**Target effective electron mass in crystals that contain aluminium**

Among 9 crystals that contain aluminium, one with an effective electron mass of 0.491 mₑ, within 0.010 mₑ, is sought. The effective electron mass is obtained with PBEsol in CP2K, one candidate per run.

The table lists the minimum direct gap of each candidate, taken from earlier calculations.

| candidate | structure | minimum direct gap (eV) |
|---|---|---|
| Sc2AlGaS5O | Cm | 0.6 |
| Li3Al2GaO6 | C2/m | 5.1 |
| YAl4BN6 | P3m1 | 2.5 |
| AlGaInAs3 | Cm | 0.5 |
| ZnAl4CdO8 | F-43m | 3.1 |
| AlGaO3 | R32 | 3.9 |
| Al4InP5 | R3m | 1.9 |
| Al2Ga3InP6 | Cm | 1.2 |
| AlGaInP3 | P3m1 | 1.0 |

Earlier results for crystals that contain aluminium show that those with a larger minimum direct gap mostly have a larger effective electron mass. This guides the choice of the next candidate.

Starting with Al4InP5, the result is 0.329 mₑ. The value falls short of the target, so the search moves to a larger minimum direct gap. AlGaO3, at 3.9 eV, gives 0.300 mₑ. The result for AlGaO3 moved away from the target, against the rule of thumb, so minimum direct gap alone does not decide the outcome. The search continues. To bring the value up, Li3Al2GaO6 is calculated next, with a larger minimum direct gap of 5.1 eV. It yields 0.490 mₑ. This crystal is the one that was looked for, and the search ends here.